Protocol: selecting one of the crystals of space group P3m1 by its density

Using Quantum ESPRESSO 7.5 with PBEsol, I determine which of 15 crystals of space group P3m1 has a density of 3.807 g/cm³, to within 0.300 g/cm³, by calculating one candidate after another.

The table lists the known mean atomic mass of each candidate.

```
candidate   mean atomic mass (u)
CuPdSn2                    101.8
NiPtIr2                    159.6
MgSiN2                      20.1
TaC                         96.5
Al2AsP                      40.0
GaAuSO                      78.7
ZnHg3Se2S2                 111.2
In2PN                       68.7
AlCoCu2                     53.3
Si2Ge2PbC                   70.1
PtTeS                      118.2
Al3NiPtRh                   72.9
AlGaBP3                     33.4
TaSi2Ge2C                   65.7
CaMgZnO3                    29.6
```

Earlier results for crystals of space group P3m1 show that those with a higher mean atomic mass mostly have a higher density. I use this to guide the choice of the next candidate. My first calculation is for CuPdSn2. It gives 8.918 g/cm³. The value is above the target. I move to AlCoCu2, whose mean atomic mass is lower (53.3 u), and obtain 7.523 g/cm³. The last value is too high. I continue with MgSiN2, whose mean atomic mass of 20.1 u is lower, and get 3.075 g/cm³. I estimate with a straight line through the last two results that the target lies at a mean atomic mass of about 25.6 u. The nearest remaining candidate, CaMgZnO3 (29.6 u), gives 3.639 g/cm³. With this crystal the target is met, and I end the search after four runs.